### Finding a target Young's modulus among crystals of space group P4_2/nmc

This search covers 8 crystals of space group P4_2/nmc. The target is a Young's modulus of 13.8 GPa, within 1.0 GPa. We run rVV10 in the unnamed plane-wave code for one candidate at a time. The table below shows the volume per atom for each candidate. These values come from earlier calculations.

```
candidate  volume per atom (Å³)
SnS2                     26.302
ZnI2                     36.297
HgI2                     41.005
SiS2                     21.235
CuI2                     32.656
MgI2                     39.790
GeS2                     22.738
CdI2                     40.962
```

This rule holds for crystals of space group P4_2/nmc in earlier results: if the volume per atom is larger, the Young's modulus is mostly lower. It guides the search.

First we calculate CuI2. Its Young's modulus is 19.0 GPa. This is too high. So we pick a crystal with a larger volume per atom: ZnI2, with 36.297 Å³. It gives 22.9 GPa. Against the rule of thumb, ZnI2 moves us away from the target. The volume per atom is clearly not all that counts. The search continues. Since the value is too high, I pick HgI2, whose volume per atom is larger at 41.005 Å³. Result: 14.2 GPa. The search ends here, after three runs. This is the crystal we looked for.